### Determination of the thickness of a film with (101) faces at which BaAlGeF (P4/nmm) attains a specified mean nearest-neighbour distance

The question considered is which thickness of a film with (101) faces brings the mean nearest-neighbour distance of BaAlGeF (P4/nmm) to 2.520 Å, with a tolerance of 0.002 Å. It is answered by r2SCAN calculations in the unnamed plane-wave code. The search is restricted to the computed settings, namely 3.9, 7.7, 11.6 and 15.5 Å.

Starting at 7.7 Å, the value obtained is 2.527 Å.

As the result exceeds the target and its dependence is not yet known, a further run is made at 3.9 Å. It gives 2.520 Å. This value lies within the tolerance of the target, and the search stops after two runs.